## Tuning the band gap of KF (rock salt) by pressure

The aim is to find the pressure at which the band gap of KF (rock salt) reaches 6.906 eV, within 0.050 eV. Calculations with PBEsol in FLEUR MaX-R8.1 are used to answer this. Runs can be carried out at 0, 3, 6 and 9 GPa, and at no other settings.

For the first run, at 0 GPa, the value obtained is 6.163 eV. Because the opening run at the extreme end of the range already produced a value below the target, the search could move in one direction only. At 3 GPa the result was 6.558 eV.

A linear estimate based on the last two results gives about 5.6 GPa. At 6 GPa, the nearest available setting, the value is 6.880 eV. In total three runs were needed, as this result falls within the tolerance.